# Screening crystals of space group Imm2 that contain oxygen for a target density

The task is to find, among 14 crystals of space group Imm2 that contain oxygen, one whose density is 8.911 g/cm³ within 0.200 g/cm³. Calculations use SevenNet-0+D3(BJ) in SevenNet 0.13.0, one crystal at a time. Known mean atomic masses of the candidates:

```
candidate  mean atomic mass (u)
ZrHfSi2O8                  37.8
Hf2SiSnO8                  52.6
CaHf2PbO6                  70.0
ZrSiO4                     30.6
BaHf2PbO6                  79.8
Ti2SiGeO8                  27.0
SiGeSn2O8                  38.8
Hf2SiGeO8                  48.8
BaSrCuO3                   56.1
Ca6SiGeO2                  37.3
SrCaZr2O6                  40.6
SrHf2PbO6                  74.8
HfWSi2O8                   45.5
NbInO4                     45.3
```

Earlier results show a pattern for crystals of space group Imm2 that contain oxygen. Those with a higher mean atomic mass mostly also have a higher density, which guides the next pick.

1. The first candidate is Ti2SiGeO8. Its density comes out at 4.679 g/cm³.
2. The result falls short, so the search moves to a higher mean atomic mass: BaSrCuO3 (56.1 u) yields 5.867 g/cm³.
3. To bring the value up, SrHf2PbO6 follows, whose mean atomic mass of 74.8 u is higher. Result: 9.004 g/cm³.

This is the crystal that was sought, and the search ends.